Calculations with SevenNet-0 in SevenNet 0.13.0 are carried out at several settings of biaxial strain in the (0001) plane in order to determine where the volume per atom of Ag3AsO3 (R3c) reaches 14.81 Å³, within 0.03 Å³. Runs can be carried out at -2, -1, 0, +1 and +2 % only.

A first calculation is carried out at 0 %. It gives 14.53 Å³. At this stage the result is too low. It is known that stretching a crystal usually gives it more volume. The search therefore moves to +2 %, where the calculated value is 14.82 Å³. This is sufficiently close to 14.81 Å³, and the search concludes at this point. From the runs on either side, the setting that gives exactly 14.81 Å³ is estimated by interpolation to be about +1.93 %.